Screening crystals of space group P-4m2 by minimum optical phonon frequency

I searched 12 crystals of space group P-4m2 for a minimum optical phonon frequency of 94.04 cm⁻¹, allowing 7.00 cm⁻¹. The calculations were made with LDA in GPAW 26.7.0, one candidate after another. Earlier calculations provide the mean nearest-neighbour distance for all of the candidates, which I list here.

```json
[
  {"candidate": "AlInP2", "mean nearest-neighbour distance (Å)": 2.40},
  {"candidate": "TiSiC2", "mean nearest-neighbour distance (Å)": 1.92},
  {"candidate": "HgCdSe2", "mean nearest-neighbour distance (Å)": 2.61},
  {"candidate": "ZnHg3Te4", "mean nearest-neighbour distance (Å)": 2.72},
  {"candidate": "In2SbAs", "mean nearest-neighbour distance (Å)": 2.67},
  {"candidate": "Cd2SeS", "mean nearest-neighbour distance (Å)": 2.52},
  {"candidate": "InAlSb2", "mean nearest-neighbour distance (Å)": 2.68},
  {"candidate": "Mg2SeS", "mean nearest-neighbour distance (Å)": 2.46},
  {"candidate": "InBSb2", "mean nearest-neighbour distance (Å)": 2.43},
  {"candidate": "GaAlP2", "mean nearest-neighbour distance (Å)": 2.35},
  {"candidate": "HfSiC2", "mean nearest-neighbour distance (Å)": 1.98},
  {"candidate": "GaInAs2", "mean nearest-neighbour distance (Å)": 2.49}
]
```

Among crystals of space group P-4m2, a larger mean nearest-neighbour distance has mostly gone together with a lower minimum optical phonon frequency in earlier results, and this guided the search.

The first calculation, for InAlSb2, gave 48.96 cm⁻¹. To bring the value up, the next crystal needed a smaller mean nearest-neighbour distance. I took Cd2SeS, with 2.52 Å, and the result was 47.13 cm⁻¹. With Cd2SeS the result moved the wrong way, contrary to expectation from the mean nearest-neighbour distance. Other factors evidently play a part, and I carried on with the search. To bring the value up, the next crystal needed a smaller mean nearest-neighbour distance. I took GaAlP2, with 2.35 Å, and the result was 117.65 cm⁻¹. The last two results, taken on a straight line, point to a mean nearest-neighbour distance of about 2.41 Å. With 2.40 Å, AlInP2 comes nearest of the remaining candidates, and its result was 98.85 cm⁻¹. That result identifies the crystal I was looking for, and no further candidates were examined.